### Selecting from films that contain oxygen by electron affinity

The task is to find, among 12 films that contain oxygen, a crystal whose electron affinity is 3.671 eV, within 0.200 eV. Each candidate is calculated in turn with HSE06@PBE as implemented in GPAW. The calculations start from structures that had been relaxed with LDA. The table below lists the band gap of the candidates, as obtained in earlier calculations.

```
candidate	crystal structure	film	band gap (eV)
CsKO(110)	half-Heusler	9.3 Å	2.323
MgZn2O3(11-20)	P3m1	9.6 Å	3.446
GaInO3(10-10)	P6_3/mmc	11.4 Å	2.769
MgCd3O4(10-10)	–	12 Å, Mg at the surface	1.575
LaYO3(010)	P2_1/m	7.5 Å	4.268
MgSiO3(11-20)	R-3	7.1 Å	5.423
HfSiO4(010)	Cmmm	9.7 Å	3.074
Al3GaO6(0001)	–	9 Å, Ga at the surface	5.685
MgGeO3(11-20)	R-3	4.9 Å	4.476
SiPbO4(100)	Pmn2_1	6.0 Å	1.753
CaHfO2F2(11-20)	R3m	7.3 Å	6.239
In2O3(0001)	R-3c	4.8 Å	2.748
```

Earlier results for films that contain oxygen show a tendency for the electron affinity to be smaller when the band gap is larger. This is used to guide the selection.

We start with In2O3(0001), which gives 3.904 eV. Since the result is too high, the next candidate should have a larger band gap. We choose GaInO3(10-10), with 2.769 eV, and obtain 4.428 eV. The calculation for GaInO3(10-10) does not follow the rule of thumb, since the result moves away from the target. Other factors besides the band gap matter, so we continue. Since the result is too high, the next candidate should have a larger band gap. We choose MgZn2O3(11-20), with 3.446 eV, and obtain 3.626 eV. This crystal is therefore the one that was sought, and the search ends after three runs.